Which of 13 crystals of space group R-3c has a band gap of 5.294 eV, within 0.200 eV? The band gap is calculated with HSE06@PBE in GPAW, one candidate at a time. The geometries come from an earlier relaxation with r2SCAN.

The known mean atomic mass of the candidates is as follows.

| candidate | mean atomic mass (u) |
|---|---|
| Ba4PdO6 | 68.34 |
| CdCO3 | 34.48 |
| Al2O3 | 20.39 |
| NaNO3 | 17.00 |
| LuBO3 | 46.76 |
| NaPO3 | 20.39 |
| In2O3 | 55.53 |
| MgSiO3 | 20.08 |
| Rb6Br4O | 77.13 |
| Lu2Te3 | 146.55 |
| CaGeO3 | 32.14 |
| CdSe3C | 72.27 |
| LiNO3 | 13.79 |

For crystals of space group R-3c, a higher mean atomic mass mostly goes with a smaller band gap. The search uses this trend to pick candidates. The search begins with CdSe3C, which gives a band gap of 0.955 eV. Too low. The next candidate should have a lower mean atomic mass. LiNO3, at 13.79 u, gives 5.238 eV. This is the crystal that was sought.